We want the biaxial strain in the (001) plane at which the strain normal to the plane of Ba2ScNbO6 (P4/mmm) comes to 1.1 %, give or take 0.1 %. Calculations with PBE in CP2K should tell us. Keep in mind that the calculations can only be done at -1.6, -0.8, +0.8 and +1.6 %.

First up is +0.8 %, giving -0.5 %. So far the result is too low. We know that a crystal that is stretched in a plane usually gets thinner across it, so that points to -0.8 % as the next setting. It gives 0.5 %. A linear estimate from the last two points puts the target near -1.76 %, so we run the closest setting, -1.6 %, and get 1.1 %. That is inside the tolerance, so the search stops here after three runs.